**Locating a target minimum optical phonon frequency among crystals of the WC type**

A minimum optical phonon frequency of 340.96 cm⁻¹, to within 10.00 cm⁻¹, is the aim of a search among 10 crystals of the WC type. Candidates are calculated one at a time with PET-OMat-S in UPET. The candidates are listed below together with their mean nearest-neighbour distance, taken from earlier calculations.

```
candidate  mean nearest-neighbour distance (Å)
NiMo                                    2.6374
WC                                      2.2107
InPd                                    2.8011
HfAl                                    2.9925
WP                                      2.4657
AlAg                                    2.8016
RuMo                                    2.7346
AlPt                                    2.6203
NbP                                     2.5549
CoAg                                    2.7092
```

The choice is guided by earlier results for crystals of the WC type, in which those with a larger mean nearest-neighbour distance mostly have a lower minimum optical phonon frequency.

A minimum optical phonon frequency of 565.93 cm⁻¹ is obtained for the first candidate, WC. This is too high, so a crystal with a larger mean nearest-neighbour distance is taken next: NbP, with 2.5549 Å. It gives 341.14 cm⁻¹. The target value of 340.96 cm⁻¹ is reached with this crystal, after two runs in total.